Searching films that contain zinc for a target ionisation energy

Using PBE0@PBE in GPAW, I calculate the ionisation energy of 17 films that contain zinc one at a time until one gives 5.887 eV within 0.100 eV. I used structures that had been relaxed beforehand with PBEsol.

The band gap of each candidate is known from earlier calculations and is listed below.

\begin{tabular}{lrrr}
\hline
candidate & crystal structure & film & band gap (eV) \\
\hline
Mg2ZnO3(001) & I4/mmm & 6.3 Å & 4.68 \\
ZnGeN2(100) & Pna2\_1 & 13.6 Å & 3.14 \\
MgZn2SeS2(11-20) & P3m1 & 7.8 Å & 4.31 \\
MgZn2CdTe4(010) & Cm & 6.6 Å & 3.13 \\
BaZnF4(110) & Cmc2\_1 & 8.0 Å & 7.74 \\
Mg3Zn2O5(001) & Immm & 7.5 Å & 3.38 \\
ZnSe2(110) & Pa-3 & 6.6 Å & 2.40 \\
ZnP2(001) & – & 14 Å, P at the surface & 2.90 \\
MgZn4S5(100) & I-4 & 17.1 Å & 3.47 \\
ZnSnP2(110) & I-42d & 4.0 Å & 2.54 \\
ZnCdF4(010) & Cmmm & 14.0 Å & 5.98 \\
MgZnSe2(11-20) & R3m & 8.2 Å & 3.98 \\
Mg2ZnHg2Te5(010) & Cm & 4.5 Å & 3.38 \\
ZnCd2SeS2(100) & I-4m2 & 8.1 Å & 3.19 \\
ZnTe(110) & zinc blende & 8.6 Å & 3.45 \\
ZnSe(110) & zinc blende & 12.0 Å & 3.46 \\
ZnCl2(100) & Pna2\_1 & 12.8 Å & 5.52 \\
\hline
\end{tabular}

For films that contain zinc, a larger band gap has mostly gone with a higher ionisation energy in earlier results, and this guided my choice.

I start with Mg2ZnHg2Te5(010), whose ionisation energy comes out at 6.255 eV.

To bring the value down, I pick MgZn2CdTe4(010), with a smaller band gap (3.13 eV), and get 6.173 eV.

Since the value is above the target, I choose ZnP2(001), whose band gap is smaller at 2.90 eV. Its result is 5.871 eV.

It matches the target of 5.887 eV, so the search ends with this crystal.